## Matching a specified volume per atom among crystals that contain mercury

Target: volume per atom of 28.75 Å³, tolerance 0.60 Å³. Candidates: 9 crystals that contain mercury. Method: PET-MAD-S 1.6. Program: UPET. Calculations are made one candidate at a time.

Known values of mean atomic mass for all candidates:

```json
[
  {"candidate": "Zn3Hg3TeSe5 (P31m)", "mean atomic mass (u)": 110.0},
  {"candidate": "Cd5Hg5Se8S2 (Cm)", "mean atomic mass (u)": 113.0},
  {"candidate": "LiHg (CsCl type)", "mean atomic mass (u)": 103.8},
  {"candidate": "Zn3Hg5Se4S4 (Cm)", "mean atomic mass (u)": 102.7},
  {"candidate": "Cd4HgTe5 (I-4)", "mean atomic mass (u)": 128.8},
  {"candidate": "ZnHg3Te2Se2 (Pm)", "mean atomic mass (u)": 135.0},
  {"candidate": "Cd3Hg2Te5 (I-4m2)", "mean atomic mass (u)": 137.6},
  {"candidate": "HgS (rock salt)", "mean atomic mass (u)": 116.3},
  {"candidate": "CdHgS2 (Pmn2_1)", "mean atomic mass (u)": 94.3}
]
```

In earlier results for crystals that contain mercury, crystals with a higher mean atomic mass mostly also had a larger volume per atom, and this is used to direct the search.

Candidate 1: Zn3Hg5Se4S4. Calculated volume per atom: 25.20 Å³. The value is too low. Cd5Hg5Se8S2, with its higher mean atomic mass of 113.0 u, is calculated next and yields 28.59 Å³. The value lies within the tolerance around the target of 28.75 Å³, so this crystal is the one sought.